### Which pressure brings CsInCl4 (P4_2/nmc) to the wanted minimum direct gap

The question was at which pressure the minimum direct gap of CsInCl4 (P4_2/nmc) reaches 3.41 eV, within 0.02 eV. I answered it with PBEsol calculations in GPAW 26.7.0. Runs are possible at 0, 2, 4 and 8 GPa and at no setting in between.

At 0 GPa, the first result was 3.75 eV. After the first result came back too high at an end of the range, the search could only go one way. 2 GPa was next in line and returned 3.60 eV. A straight line through the last two runs reaches the target at about 4.5 GPa. The nearest setting available is 4 GPa, which gave 3.50 eV. That went the right way but not far enough, so I went further, to 8 GPa. It gave 3.40 eV. With that, the target of 3.41 eV is met within the tolerance, and the search is done.